## Target longitudinal speed of sound among crystals of three elements

The question here is which of the 13 crystals of three elements comes to a longitudinal speed of sound of 3.100 km/s, to within 0.200 km/s. Calculations are done one candidate at a time, with r2SCAN in VASP. The table below gives the known mean atomic mass for every candidate.

```
candidate                  mean atomic mass (u)
BaRuO3 (cubic perovskite)                    57
Pb4SeS3 (Pmmm)                              125
GaAlN2 (P-4m2)                               31
PbAs2O6 (P-31m)                              50
Si2GeSn (Fmm2)                               62
CdHg4Se5 (Imm2)                             131
AlIn5N6 (P31m)                               57
Y2CdSe4 (spinel)                             87
ZrPN3 (Amm2)                                 33
Zr2CO (P4/mmm)                               53
LaScO3 (cubic perovskite)                    46
HfNbC2 (P4/mmm)                              74
CaTiO3 (cubic perovskite)                    27
```

The choice was guided by earlier results for crystals of three elements: where the mean atomic mass is higher, the longitudinal speed of sound is mostly lower.

Starting with Si2GeSn, the calculated longitudinal speed of sound is 5.444 km/s. The value is above the target, so Y2CdSe4 is chosen for its higher mean atomic mass of 87 u. Its result is 4.119 km/s. As the result exceeds the target, the next candidate has a higher mean atomic mass. Pb4SeS3 (125 u) yields 3.583 km/s. With the result too high, the next choice is CdHg4Se5, which has a higher mean atomic mass (131 u). The calculation gives 3.059 km/s. This crystal meets the target within the tolerance, and the search finished after four runs.